To locate the share of Na replaced by K that brings the Young's modulus of NaH (rock salt) to 38.90 GPa (tolerance 1.00 GPa), we carried out a series of PBEsol calculations with VASP. Calculations are available only at the following settings: 0, 25, 50, 75 and 100 %.

The first run, at 50 %, gives 33.05 GPa. This is too low, and since the direction of change is not yet known, a second run was made at 100 %. It gives 26.68 GPa. A linear estimate from the last two results places the target near 4 %. At the closest available setting, 0 %, we obtain 47.76 GPa. Since the target falls between the values obtained at 0 % and 50 %, we chose 25 %, which lies between them. This yields 39.04 GPa. The tolerance is thus satisfied, and the search terminates after four runs.

All of the calculations discussed in this section are listed below in the order of execution.

<table>
<tr><th>share replaced (%)</th><th>Young's modulus (GPa)</th></tr>
<tr><td>50</td><td>33.05</td></tr>
<tr><td>100</td><td>26.68</td></tr>
<tr><td>0</td><td>47.76</td></tr>
<tr><td>25</td><td>39.04</td></tr>
</table>